The target here is a band gap of 1.186 eV for PtS2 (CdI2 type), accepted within 0.007 eV. Runs at different values of the shear strain between [11-20] and [0001] are calculated with HSE06+D3 in VASP until one meets it. The set of settings for which runs can be carried out is fixed to 0, +2.25, +4.5 and +6.75 %.

The search starts at 0 %, where the result is 1.331 eV. With the first run at the edge of the available settings already too high, the search can only continue in one direction. It proceeds to +4.5 %, where the result is 1.251 eV. A linear estimate from the last two results places the target near +8.2 %. The next run is therefore at +6.75 %, the closest setting available, and it gives 1.181 eV. With this result inside the tolerance, the workflow stops, having used three runs in total.